**A maximum gap near the Fermi level to order: picking from point defects in crystals that contain niobium**

Among 13 point defects in crystals that contain niobium, we look for one whose maximum gap near the Fermi level is 4.48 eV, give or take 0.10 eV, using HSE06 in the unnamed plane-wave code to calculate one candidate after another. The table shows the distance to the site's neighbours for every candidate, taken from earlier calculations.

```
candidate,crystal structure,defect,mean distance to neighbours (Å)
Ba2LaNbO6,C2/m,"P-doped, cell of 40 atoms",2.541
NbTl3S4,I-43m,16.7% Hg,2.943
NbBr2O,–,"Sb-doped, sheet, cell of 32 atoms",2.213
Mg3Nb6O11,P-3m1,"P-doped, cell of 40 atoms",2.418
NbAlO4,C2/m,25% Ga,1.971
La3NbO7,Pnma,"Y-doped, cell of 44 atoms",2.326
KNbO3,Amm2,16.7% S,2.432
HfNb3O6,R-3,"Zr-doped, cell of 40 atoms",2.099
LiNbO3,R3c,"As-doped, cell of 40 atoms",1.869
ScNbO4,P2/c,25% V,1.905
Ca2Nb2O7,Fd-3m,"Bi-doped, cell of 44 atoms",2.265
NbGaO4,P2/c,"V-doped, cell of 48 atoms",1.908
NbInO4,P2/c,"P-doped, cell of 24 atoms",2.401
```

Among point defects in crystals that contain niobium, a larger distance to the site's neighbours has mostly gone with a smaller maximum gap near the Fermi level in earlier results, and the search uses this to pick candidates.

We begin with Sb-doped NbBr2O. Its maximum gap near the Fermi level comes out as 1.21 eV. That is too low, so the next candidate should have a smaller distance to the site's neighbours: ScNbO4 with 25% V, at 1.905 Å. It gives 4.08 eV. The result is too low. Aiming higher, we pick a candidate with a smaller distance to the site's neighbours, namely As-doped LiNbO3 with 1.869 Å, and obtain 4.41 eV. That matches the target of 4.48 eV within the tolerance, so the search ends with this crystal.